This entry determines the strain along [100] under uniaxial stress at which the volume per atom of Y6AlInN8 (C2/m) reaches 13.54 Å³, within 0.01 Å³, using r2SCAN calculations in the unnamed plane-wave code. Of all possible settings, only -0.75, 0, +0.75 and +1.5 % are covered by calculations.

The first run, at 0 %, gives 13.60 Å³.

It is known that stretching a crystal usually gives it more volume. With the current value too high, the next run uses -0.75 % and yields 13.54 Å³.

With that, the result lies within the tolerance, and the search stops after two runs.